I look among 10 films that contain strontium for one with a band gap of 3.7 eV within 0.2 eV, calculating each candidate in turn with r2SCAN in the unnamed code.

I list below the mean nearest-neighbour distance of each candidate, as known from earlier calculations.

```
candidate         crystal structure                     film  mean nearest-neighbour distance (Å)
RbSrCO3F(11-20)               P-6m2                    5.3 Å                               1.8429
Sr10Br2N5F3(001)                  –  13 Å, Br at the surface                               2.5847
SrZrO2(11-20)                   R3m                    5.4 Å                               2.0748
Sr2FeO3(010)                   Immm                    7.6 Å                               2.1228
SrHfO3(001)                    Pnma                    5.7 Å                               2.0730
SrBiClO2(100)                  Cmcm                   11.4 Å                               2.3664
SrSO3(010)                   P2_1/m                   15.7 Å                               1.7377
SrSnS3(010)                    Pnma                    7.7 Å                               2.5085
SrAlGe(11-20)                 P-6m2                   10.7 Å                               2.7756
SrAlGaSe4(100)               P4/nbm                    3.8 Å                               2.5195
```

Among films that contain strontium, those with a larger mean nearest-neighbour distance have mostly shown a smaller band gap in earlier results. I relied on this when selecting candidates. SrZrO2(11-20) comes first, and its band gap is 0.2 eV. The last result falls short, so I turn to SrSO3(010), whose mean nearest-neighbour distance of 1.7377 Å is smaller. This gives 4.5 eV. Drawing a straight line through the last two results, I expect the target at a mean nearest-neighbour distance of about 1.8004 Å. RbSrCO3F(11-20), with 1.8429 Å, is nearest and gives 4.2 eV. A linear estimate gives a mean nearest-neighbour distance of about 2.0182 Å. The nearest remaining candidate is SrHfO3(001) with 2.0730 Å, and its result is 3.7 eV. With this result, the search is complete. This is the crystal I was after.